## Matching a target band gap within a set of crystals of space group P31m

We want to find which of 13 crystals of space group P31m has a band gap of 2.022 eV, within 0.100 eV. We calculate the band gap for one candidate at a time with HSE06 in VASP 6.6.1.

From earlier calculations, I already know the volume per atom of every candidate:

| candidate | volume per atom (Å³) |
|---|---|
| Al6AsN5 | 11.9 |
| Si6Ge5C | 18.9 |
| Al2GaAg3S6 | 18.5 |
| In6AsN5 | 17.1 |
| Cd5HgSe6 | 29.1 |
| Zn6TeS5 | 21.3 |
| MgZn3Cd2S6 | 22.2 |
| Sc6AsN5 | 15.8 |
| Al3B3SbP2N3 | 12.3 |
| CdHg5Se6 | 29.4 |
| Zn6Te5S | 27.3 |
| AlIn2Si3C3N3 | 11.7 |
| Al2InSi3C3N3 | 11.0 |

The choice follows a trend from earlier results. In crystals of space group P31m, the band gap is mostly smaller when the volume per atom is larger. The first candidate is Zn6TeS5, and its band gap is 2.817 eV. With the result above the target, we turn to a larger volume per atom. The candidate Zn6Te5S has a volume per atom of 27.3 Å³ and gives 1.988 eV. That is close enough to 2.022 eV, and the search ends with this crystal.